### A target elastic constant C33 among crystals that contain lanthanum

The task is to find which of 10 crystals that contain lanthanum has an elastic constant C33 of 120.1 GPa, within 9.0 GPa. The elastic constant C33 is calculated for one candidate at a time with SevenNet-0 in SevenNet 0.13.0. Earlier calculations provide the volume per atom for the candidates as follows.

| candidate | structure | volume per atom (Å³) |
|---|---|---|
| La2ZrPbO6 | R-3 | 16.8 |
| LaTiAl2O6 | P4/mmm | 10.2 |
| BaLa2Cu2O6 | I4/mmm | 14.4 |
| La2RuBiO6 | R3 | 15.3 |
| La2LuScO6 | P3m1 | 14.5 |
| LaYCr2O6 | P4/mmm | 11.8 |
| La4InSi4Sn | P4/m | 25.5 |
| La2Cu2PbO6 | I4/mmm | 13.8 |
| La2TiPbO6 | R-3 | 15.4 |
| BaLaAlO4 | I4mm | 13.9 |

In crystals that contain lanthanum, the elastic constant C33 is mostly lower when the volume per atom is larger, as earlier results show. The search uses this trend to pick candidates.

First calculated is La2RuBiO6. Its elastic constant C33 comes out as 70.9 GPa. With the value too low, La2Cu2PbO6 follows, with a smaller volume per atom of 13.8 Å³. It yields 199.6 GPa. The last two results define a straight line that meets the target at a volume per atom of about 14.7 Å³. The nearest remaining candidate, La2LuScO6 at 14.5 Å³, yields 121.4 GPa. This crystal meets the target of 120.1 GPa, found after three runs.